Target: a density of 5.871 g/cm³ for BaTiO3 (cubic perovskite), with a tolerance of 0.010 g/cm³. We vary the biaxial strain in the (001) plane and calculate each case with PET-OMat-S in UPET 0.3.1. The settings we can actually compute are -2, -1, 0, +1 and +2 %, and no others.

The first run, at 0 %, gives 5.901 g/cm³. So far the result is too high. The physics helps here: stretching a crystal usually lowers its density. Following that, we run +1 % and obtain 5.827 g/cm³. The target 5.871 g/cm³ falls between the results for 0 % and +1 %, which sit next to each other in the list of settings. Both miss the tolerance. The best we can do is 0 %, with 5.901 g/cm³. Interpolating linearly, the target would be hit at about +0.4 %.